The question is which biaxial strain in its plane brings the mean nearest-neighbour distance of NbS2 (single layer) to 2.4966 Å, within 0.0010 Å. Calculations with r2SCAN in GPAW 26.7.0 answer it. The set of possible settings is limited to 0, +1, +2 and +3 %.

First setting: +1 %. Result: 2.4871 Å. The value so far is too low. It is known that stretching a crystal usually moves its atoms apart. This points to +3 %. The run there gave 2.5059 Å. A straight line through the last two runs reaches the target near +2.0 %. The nearest available setting is +2 %. It gives 2.4964 Å. The result lies within the tolerance. No further runs are needed.